We looked for a crystal among 9 crystals of space group Pm whose band gap is 0.558 eV, within 0.100 eV, calculating one candidate at a time using SCAN in VASP.

Below, each candidate is listed with its formation energy as found in earlier calculations.

```
candidate    formation energy (eV/atom)
Pb2SeSO6                          -1.34
Zr2HfMoSi4                        -0.68
Si5Sn7                             0.17
Sc3Al3Ga2N8                       -1.45
Cd4TeSe2S                         -0.64
Ta2W2Si5Ge3                       -0.20
Ga2In2AsN3                        -0.19
Ge2SeSO6                          -1.08
MgZn2CdO4                         -1.81
```

Earlier results for crystals of space group Pm show that those with a higher formation energy mostly have a smaller band gap. This guides the choice of the next candidate.

Starting with Ga2In2AsN3, the calculated band gap is 0.000 eV.

Too low, so we looked for a lower formation energy. The choice is Cd4TeSe2S, whose formation energy is -0.64 eV/atom, and the result is 0.612 eV.

At 0.612 eV, the Cd4TeSe2S result meets the target, and two runs were needed in all.